**SiO2 (rutile) and its volume per atom: a scan of biaxial strain in the (001) plane**

Runs with BKS in LAMMPS are used to determine the biaxial strain in the (001) plane at which SiO2 (rutile) has a volume per atom of 7.80 Å³, within 0.01 Å³. Calculations are available only at 0, +0.8, +1.6 and +2.4 %.

The search begins at 0 %, which gives 7.62 Å³. At this stage the result is too low. It is known that stretching a crystal usually gives it more volume, so the search moved to +0.8 %, which gave 7.71 Å³.

A linear estimate from the last two runs puts the target at roughly +1.60 %. The closest setting available is +1.6 %, and it gives 7.80 Å³. The run at +1.6 % gives 7.80 Å³, which meets the target of 7.80 Å³. This took three runs in all.

The runs discussed, in the order in which they were done:

| strain (%) | volume per atom (Å³) |
|---|---|
| 0 | 7.62 |
| 0.8 | 7.71 |
| 1.6 | 7.80 |